Searching crystals that contain magnesium for a wanted effective hole mass

I want to find which of 13 crystals that contain magnesium has an effective hole mass of 2.848 mₑ, within 0.100 mₑ. I calculate the effective hole mass one candidate at a time with PBE in Quantum ESPRESSO. The crystal structures were relaxed beforehand with PBEsol, not with the method used here.

From earlier calculations I already have the minimum direct gap for every candidate, listed below.

| candidate | minimum direct gap (eV) |
|---|---|
| MgSiN2 (I-42d) | 3.72 |
| Mg2Cd4SeS5 (P3m1) | 1.04 |
| CaMg2As2 (P-3m1) | 1.66 |
| Mg6AsP3 (R-3m) | 0.71 |
| Mg4TeSe3 (P3m1) | 1.72 |
| MgZnCd2S4 (P3m1) | 1.58 |
| Mg3Al2O6 (R3m) | 3.77 |
| MgRh2O4 (spinel) | 1.16 |
| Mg2SiGeO6 (R3) | 4.81 |
| LaMg2Te3F (P-6m2) | 1.46 |
| Li2Mg2PN (R3m) | 0.68 |
| MgZn4Se5 (R3m) | 1.45 |
| MgAl2O4 (spinel) | 5.37 |

In earlier results for crystals that contain magnesium, the minimum direct gap and the effective hole mass mostly rise together, with a larger minimum direct gap usually meaning a larger effective hole mass. This guides my choice.

Starting with Mg6AsP3, I obtain an effective hole mass of 0.518 mₑ.

The value falls short, so the next candidate is Mg3Al2O6, with the larger minimum direct gap of 3.77 eV. I get 2.812 mₑ.

I stopped here, since this crystal fits the target of 2.848 mₑ.